### Finding the share of In replaced by Al that gives GaIn3N4 (Pm) its wanted lattice parameter c

The task: find the share of In replaced by Al that gives GaIn3N4 (Pm) a lattice parameter c of 5.37 Å, within 0.03 Å. We use LDA in CP2K. The available runs use 0, 33.3, 66.7 and 100 %, and nothing lies in between.

We start at 66.7 % and obtain 5.57 Å. We need a second point, because the value is too high and one run does not show the way. At 0 % we get 5.96 Å. The direction is wrong, so we switch sides and calculate at 100 %. The result is 5.37 Å. This lies within the tolerance, so the search stops after three runs.